## Finding the strain along [1-100] under uniaxial stress that gives ScInN2 (P3m1) a target volume per atom

At which strain along [1-100] under uniaxial stress does the volume per atom of ScInN2 (P3m1) reach 14.745 Å³, within 0.006 Å³? We answer this with PBEsol calculations in VASP. Keep in mind that runs are possible only at -2, -1, 0, +1 and +2 %.

At 0 %, the starting point, the result is 14.781 Å³.

The current value is too high, and since stretching a crystal usually gives it more volume, we choose -2 % for the next run. It yields 14.710 Å³.

Fitting a straight line through the last two results gives about -1.0 %. The next run is at -1 %, as close as we can get, and it gives 14.748 Å³.

This matches the target of 14.745 Å³ within the tolerance, so the search stops after three runs.